ZrTiW2Si4 (Pmm2): adjusting biaxial strain in the (100) plane to reach a set density

To find the biaxial strain in the (100) plane at which the density of ZrTiW2Si4 (Pmm2) comes to 8.401 g/cm³ within 0.008 g/cm³, we ran LDA calculations in VASP. Calculations could be set up at -0.5, 0, +0.5 and +1 % and at no other settings.

The first run, at 0 %, gave 8.471 g/cm³. Because stretching a crystal usually lowers its density and the last result was too high, the next setting followed directly: +0.5 %. Its run gave 8.426 g/cm³.

The last two runs, joined by a straight line, pointed to about +0.78 %. The next run was at +1 %, the nearest available setting, and gave 8.386 g/cm³. The search ended without a match. The target of 8.401 g/cm³ lay between the results for +0.5 % and +1 %, which are adjacent settings, yet both missed the tolerance. +1 % came closest at 8.386 g/cm³. Linear interpolation put the target at about +0.81 %.